# Choosing a crystal with a set elastic constant C11 from a group of crystals that contain titanium

The task was to find which of 11 crystals that contain titanium had an elastic constant C11 of 397 GPa, within 10 GPa. The elastic constant C11 was calculated with PET-MAD-S 1.6 in UPET for one candidate at a time. Before the search, the volume per atom of each candidate was collected from earlier calculations:

| candidate | structure | volume per atom (Å³) |
|---|---|---|
| Ti2AlPt | P3m1 | 16.0 |
| HfTi2Nb2N5 | R-3m | 10.5 |
| Ti2TaAl10W3 | P4mm | 15.4 |
| TiNb4C2N3 | R3m | 10.9 |
| TiN | rock salt | 9.5 |
| Ti3Nb2Al11 | P4mm | 15.8 |
| TiTaAl6 | P-6m2 | 15.6 |
| Na2TiMoO6 | P4/mmm | 11.5 |
| TiTaSi2 | R-3m | 16.5 |
| HfTiCN | P4/mmm | 11.0 |
| TiSiC2 | R3m | 11.7 |

Earlier results showed a trend for crystals that contain titanium: those with a larger volume per atom mostly had a lower elastic constant C11. This guided which candidate was tried. The search began with TiSiC2. Its elastic constant C11 came out as 362 GPa. Since the result was below the target, I moved to a smaller volume per atom and took HfTiCN (11.0 Å³). This gave 458 GPa. From a straight line through the last two results, the target corresponded to a volume per atom of about 11.4 Å³. Among the candidates left, Na2TiMoO6 was nearest at 11.5 Å³. Its result was 394 GPa. The result was within the tolerance, so this crystal was the one looked for.